Target for MoP (WC type): volume per atom of 14.179 Å³, tolerance 0.006 Å³. The setting varied is strain along [0001] under uniaxial stress. Calculations use PBEsol in CP2K. The grid of settings is fixed at -2.4, -1.6, -0.8 and 0 %, so every run has to use one of these.

The first calculation, at 0 %, returns 14.291 Å³.

Current result: too high. Because stretching a crystal usually gives it more volume, -1.6 % is the setting to try next. The run gives 14.214 Å³.

The last two runs put the target at about -2.33 % on a straight line. The closest setting, -2.4 %, gives 14.177 Å³.

Close enough to the target of 14.179 Å³. Search finished.